We wanted to find the strain along [111] under uniaxial stress at which the density of BaTiO3 (cubic perovskite) came to 6.08 g/cm³, within 0.01 g/cm³, and answered this with PBEsol calculations in Quantum ESPRESSO. Only -1, 0, +1 and +2 % were open to calculation, so the answer had to be chosen from among these values.

The search started with a run at 0 %, which gave 6.15 g/cm³. The result so far was too high. Since stretching a crystal usually lowers its density, the next run used +1 %, which gave 6.12 g/cm³. Treating the last two results as lying on a straight line gave an estimate of about +2.3 %, so the next run was made at +2 %, yielding 6.08 g/cm³. The result was close enough to 6.08 g/cm³, within the tolerance, and the search stopped here.